The task is to find which of 14 films with (11-20) faces comes to an ionisation energy of 2.28 eV, allowing 0.10 eV. The candidates are calculated with PBE in SIESTA, one at a time. The crystal structures used here had been relaxed beforehand with a different method, r2SCAN. From previous calculations, the band gap is known for all of the candidates. These values are collected in the table.

```
candidate,crystal structure,film,band gap (eV)
NaLuS2(11-20),R-3m,3.9 Å,3.13
InP(11-20),wurtzite,4.2 Å,2.07
KYS2(11-20),R-3m,10.1 Å,1.96
ScAlO3(11-20),R3c,5.1 Å,3.57
Si3Sn(11-20),P3m1,"4.0 Å, H-capped",2.75
KNO3(11-20),R3m,5.5 Å,3.31
Ba2PCl(11-20),R-3m,4.6 Å,1.96
Na2PtC2(11-20),P-3m1,4.5 Å,0.91
ZnCdSeS(11-20),R3m,6.0 Å,2.07
BaCd2P2(11-20),P-3m1,6.7 Å,0.62
LaY3O6(11-20),P3m1,7.4 Å,3.21
AlInP2(11-20),R3m,4.0 Å,2.15
K2PtC2(11-20),P-3m1,7.8 Å,0.45
Zn2SeS(11-20),P3m1,5.8 Å,2.94
```

Earlier results for films with (11-20) faces show that those with a larger band gap mostly also have a higher ionisation energy. This was used to guide the choice of candidates. Starting with ZnCdSeS(11-20), the ionisation energy comes out as 5.84 eV. The value is too high. The next choice is therefore K2PtC2(11-20), which has a smaller band gap of 0.45 eV, and its result is 2.25 eV. The result is within the tolerance, which means this crystal is the answer, found after two runs.